Screening of crystals that contain calcium for a target mean nearest-neighbour distance

Among 10 crystals that contain calcium, which one reaches a mean nearest-neighbour distance of 2.882 Å within 0.040 Å? r2SCAN calculations in GPAW test one candidate at a time. The mean atomic mass of the candidates, known in advance, is listed below.

```
candidate          structure  mean atomic mass (u)
CaY2Se4                 P2/m                  76.3
Ca2LiGe                F-43m                  39.9
CaHfO3      cubic perovskite                  53.3
BaSrCaWO6                I-4                  54.5
CaTl2Sn               P4/mmm                 141.9
CaCd2P2                P-3m1                  65.4
CaV2O6                 Fm-3m                  26.4
CaSn2Sb2               P-3m1                 104.2
Ca2TiRuO6               I4/m                  32.5
CaCu2GeTe4             I-42m                  93.8
```

Earlier results for crystals that contain calcium show that those with a higher mean atomic mass mostly have a larger mean nearest-neighbour distance. This guides the choice among the candidates. Starting with CaCd2P2, the result is 2.694 Å. Too low, so the search moves to a higher mean atomic mass. The choice is CaY2Se4, with 76.3 u, which gives 2.859 Å. This crystal meets the target of 2.882 Å within the tolerance and is the one that was looked for.